## Tuning the lattice parameter a of In2PO5 (P-1) through the share of In replaced by Al

Sought is the share of In replaced by Al at which In2PO5 (P-1) has a lattice parameter a of 5.086 Å (within 0.030 Å). Calculations with r2SCAN in VASP are used for this. The runs are restricted to 0, 25, 50, 75 and 100 %.

The first run is made at 75 %, and 4.819 Å is obtained.

Too low a value is found, but one run does not show the direction. A second run at 100 % gives 4.700 Å.

The linear estimate from the last two runs is about 19 %. At 25 %, the closest setting available, 5.069 Å is obtained.

With this, the target of 5.086 Å is met within the tolerance, and the search is ended.